We next determine the strain along [010] under uniaxial stress that gives Fe6Co5Ni (Pmmm) a volume per atom of 11.63 Å³, within 0.01 Å³, through a series of MACE-MPA-0 calculations in MACE. Runs are available at -1.6, -0.8, 0, +0.8 and +1.6 % and at no other settings.

A first run at 0 % returns 11.68 Å³. The value so far is too high. Since stretching a crystal usually gives it more volume, the next run moved to -0.8 %, which gave 11.66 Å³.

The linear estimate based on the last two runs is about -2.00 %. Running at -1.6 %, the nearest setting on offer, gives 11.63 Å³. This is within the tolerance of the target value, so the search ends here after three runs.